# Crystals that contain iron: search by formation energy

This search goes through 11 crystals that contain iron until one reaches a formation energy of −0.87 eV/atom within 0.10 eV/atom. Calculations use r2SCAN+rVV10 in the unnamed plane-wave code, one candidate at a time. For all candidates, the mean atomic mass is known in advance:

| candidate | structure | mean atomic mass (u) |
|---|---|---|
| SrLaFe2O5 | P4/mmm | 46 |
| Sr3ZnFe2O6 | P4/mmm | 45 |
| FeCuC2O6 | R-3 | 24 |
| FeCo | CsCl type | 57 |
| TaFeSe4 | Cm | 92 |
| Fe7Ru | Fm-3m | 61 |
| FeBr2 | CdI2 type | 72 |
| Sr2TiFeO6 | P4/mmm | 37 |
| Ga2Fe2Te5 | P-3m1 | 99 |
| In2FeF4 | I4/mmm | 52 |
| Al5Fe3 | P4/mmm | 38 |

The choice of candidate follows a trend seen in earlier results for crystals that contain iron: a higher mean atomic mass mostly comes with a higher formation energy. For TaFeSe4, the first candidate, the calculated formation energy is −0.54 eV/atom. Too high. The next candidate, FeBr2, has a lower mean atomic mass of 72 u and gives −0.87 eV/atom. With this result, the sought crystal is found and the search is complete.